Calculations with PBE+D3(BJ) in the unnamed plane-wave code are carried out at several settings of share of Zn replaced by Cd in order to determine where the lattice parameter a of ZnSe (P4/nmm) reaches 4.5057 Å, within 0.0300 Å. Calculations are available only at the following settings: 0, 25, 50, 75 and 100 %.

An initial calculation at 25 % yields 4.2240 Å.

This is too low. Since a single run does not show in which direction to move, a second run is made at 75 %, giving 4.5234 Å. This result is within the tolerance, and the search ends after two runs.